The aim is to find, among 11 crystals of four elements, one with a shear modulus of 55 GPa (tolerance 4 GPa). Candidates are calculated one by one using PET-OMat-S in UPET 0.3.1. Previous calculations supply the volume per atom of each candidate, shown in the table that follows.

| candidate | volume per atom (Å³) |
|---|---|
| ZnPbSeS (R3m) | 26.7 |
| Sn4TeSe2S (C2/m) | 28.2 |
| BaFe2PbO6 (P4/mmm) | 12.6 |
| FeCoNi9Pt (P3m1) | 11.3 |
| TaNb3VN5 (Cm) | 10.6 |
| Al2NiCu3O6 (C2/m) | 10.5 |
| Y6ScGaN8 (C2/m) | 13.8 |
| Al4InP4N (R3m) | 19.7 |
| CoPtSiGe (P2_1/m) | 14.3 |
| CrFeNiPt (P4mm) | 12.6 |
| Hf2TiNbN4 (Pmmm) | 11.0 |

The choice was guided by earlier results for crystals of four elements: where the volume per atom is larger, the shear modulus is mostly lower.

The search begins with Y6ScGaN8, whose shear modulus comes out at 93 GPa.

The value is above the target, so Al4InP4N is chosen for its larger volume per atom of 19.7 Å³. Its result is 30 GPa.

To bring the value up, a candidate with a smaller volume per atom is needed. CoPtSiGe, whose volume per atom is 14.3 Å³, gives 68 GPa.

The search ended without a match. On the results gathered and the rule that guided the search, the wanted crystal should have a volume per atom between 14.3 Å³ and 19.7 Å³, but none of the untried candidates falls in that range. The closest result was that of CoPtSiGe, at 68 GPa.